Among 10 crystals of two elements, we seek one with a Drude plasma energy of 3.2 eV within 0.2 eV. The Drude plasma energy is calculated for one candidate at a time with PBE in SIESTA. Earlier calculations provide the Fermi velocity for every candidate, as summarised in the following table.

\begin{tabular}{lrr}
\hline
candidate & structure & mean Fermi velocity (×10⁵ m/s) \\
\hline
MgB2 & P6/mmm & 8.31 \\
AuW & CsCl type & 3.68 \\
NiN & zinc blende & 4.75 \\
NbIr & P4/mmm & 6.06 \\
AgAu & P4/mmm & 12.60 \\
Ti2Cd & I4/mmm & 2.70 \\
Y2C & R-3m & 2.17 \\
LiAg & R-3m & 10.27 \\
InTe & rock salt & 9.06 \\
MoC & WC type & 5.51 \\
\hline
\end{tabular}

Earlier results for crystals of two elements show that those with a higher Fermi velocity mostly also have a higher Drude plasma energy. This tendency guides the choice of candidates. We begin with MgB2, for which the Drude plasma energy comes out as 7.0 eV. This result is too high, so a crystal with a lower Fermi velocity is chosen next: Y2C, with a Fermi velocity of 2.17 ×10⁵ m/s. It gives 2.5 eV. Drawing a straight line through the last two points, the target corresponds to a Fermi velocity near 3.13 ×10⁵ m/s. Of those left, Ti2Cd is closest at 2.70 ×10⁵ m/s, and its result is 3.1 eV. This crystal is therefore the one sought, and the search ends after three runs.